### Search among crystals of space group P2_1/c for a target maximum zone-centre phonon frequency without LO shift

Which of 12 crystals of space group P2_1/c has a maximum zone-centre phonon frequency without LO shift of 816.9 cm⁻¹, within 40.0 cm⁻¹? Candidates are run in turn with PBEsol in VASP. Candidates and their known mean atomic masses:

| candidate | mean atomic mass (u) |
|---|---|
| Zn3N2O8 | 27.09 |
| RbHSO4 | 26.08 |
| HfTiO4 | 48.39 |
| ZrSiO4 | 30.55 |
| RuAsS | 69.35 |
| CaMgO4 | 21.40 |
| LiBO2 | 12.44 |
| CuP2 | 41.83 |
| KAgO2 | 44.74 |
| TiRuO4 | 35.49 |
| PdPtTe4 | 135.32 |
| HfO2 | 70.16 |

The choice of candidates follows a trend seen earlier for crystals of space group P2_1/c. Where the mean atomic mass is higher, the maximum zone-centre phonon frequency without LO shift is mostly lower.

RuAsS is calculated first and gives 458.9 cm⁻¹. Since the result is below target, HfTiO4 is chosen for its lower mean atomic mass of 48.39 u. It gives 800.2 cm⁻¹. This crystal meets the target, and no further candidates need to be checked.